This search concerns 14 crystals of space group Fm-3m, of which one with a formation energy within 0.100 eV/atom of -1.834 eV/atom is to be found. Each candidate is evaluated separately in GPAW with PBEsol.

The table below lists the mean nearest-neighbour distance of the candidates, as determined in earlier calculations.

```
candidate,mean nearest-neighbour distance (Å)
LaScAl2O6,2.0077
Ag3Sn,2.8772
K2TaCl6,2.6256
CsK2GaCl6,2.7467
Ba2NaReO6,2.1250
K2CoAgF6,2.1739
CdPt7,2.7886
Ba2SrSO6,2.0066
CaMg3,3.2082
Na3Au,3.1345
Rb2SeBr6,2.8237
AlCu3,2.5025
Ca2HfSnO6,2.1844
Sr2TaAlO6,2.0879
```

In earlier results for crystals of space group Fm-3m, the mean nearest-neighbour distance and the formation energy mostly rise together: a larger mean nearest-neighbour distance goes with a higher formation energy. This trend is used in selecting the next candidate.

1. Starting with Ag3Sn, a value of -0.005 eV/atom was obtained.
2. As the last result is too high, Ca2HfSnO6, with a smaller mean nearest-neighbour distance (2.1844 Å), was calculated next and gave -2.730 eV/atom.
3. A straight line through the last two results put the target at a mean nearest-neighbour distance of about 2.4122 Å. Of the remaining candidates, AlCu3 came nearest (2.5025 Å) and gave -0.181 eV/atom.

The range from 2.1844 Å to 2.5025 Å is indicated for the mean nearest-neighbour distance of the wanted crystal by the results so far and by the rule used to guide the search. No untried candidate is found in that range, so the search is closed without a result. The closest value obtained was that of Ca2HfSnO6, -2.730 eV/atom.